The transverse strain of W2Mo2Te5S3 (Pm) was to be brought to 0.272 %, within 0.030 %, by choice of the strain along [100] under uniaxial stress. The runs used PET-MAD-S 1.6+D3(BJ) in UPET. No runs were possible between or beyond the listed settings, which were -1.5, -0.75, +0.75 and +1.5 %.

The first run, at +0.75 %, gave −0.134 %.

So far the value had been too low. It is known that a crystal that is stretched in one direction usually shrinks across it. On that basis −1.5 % was chosen next, and it gave 0.265 %. That met the target of 0.272 % within the tolerance, so the search stopped.